Target: minimum direct gap of 1.023 eV (tolerance 0.100 eV). Candidates: 12 films with (010) faces. Method: PBEsol, the unnamed code, one candidate per run. The table lists the mean nearest-neighbour distance of every candidate, taken from earlier calculations.

```
candidate           crystal structure    film  mean nearest-neighbour distance (Å)
AlGaIn2P4(010)                     Cm   8.0 Å                               2.3881
Cd4Se3S(010)                       Cm   8.5 Å                               2.5361
AlIn2P3(010)                     Imm2  18.2 Å                               2.4230
TaAlO4(010)                      Pbcn   5.6 Å                               1.8010
AlGaInP3(010)                    Imm2   9.9 Å                               2.3808
NbAlO4(010)                      Pbcn  16.9 Å                               1.8517
BaSrZn2S2O2(010)                 Amm2   7.7 Å                               2.1839
NaLi2Sc3N3Cl3(010)                 Cm   5.0 Å                               2.0690
AlGa3As2P2(010)                    Cm   9.8 Å                               2.3647
CsCN(010)                        Amm2   8.6 Å                               1.8496
Zn2SiO4(010)                     Pbam   4.7 Å                               1.8163
AlIn2Cu3O6(010)                  C2/m   4.7 Å                               1.8637
```

The choice of the next candidate follows a trend seen in earlier results for films with (010) faces: a larger mean nearest-neighbour distance mostly comes with a smaller minimum direct gap.

AlIn2Cu3O6(010) is calculated first. Result: 0.480 eV. Below target. A candidate with a smaller mean nearest-neighbour distance is taken: TaAlO4(010), mean nearest-neighbour distance = 1.8010 Å, giving 4.472 eV. A straight line through the last two results puts the target at a mean nearest-neighbour distance of about 1.8552 Å. Of the candidates left, NbAlO4(010) comes nearest, at 1.8517 Å, and it gives 2.739 eV. No untried candidate has a mean nearest-neighbour distance in the interval from 1.8517 Å to 1.8637 Å, which is where the results so far and the search rule place the wanted crystal. The search therefore ended without finding it. The closest result was 0.480 eV, obtained for AlIn2Cu3O6(010).